The question here is which strain along [001] under uniaxial stress brings the minimum direct gap of BiSbO4 (Cmmm) to 1.695 eV, within 0.009 eV. I ran RPBE+D3 in GPAW to find it. I used structures relaxed with PBE as input for these calculations. The available runs cover 0, +0.8, +1.6 and +2.4 % and nothing in between.

At +0.8 % the result is 1.817 eV.

That is too high, and one run does not tell me which way to go, so I try +2.4 % next. It gives 1.699 eV.

That is within the tolerance, so I ended the search here after two runs.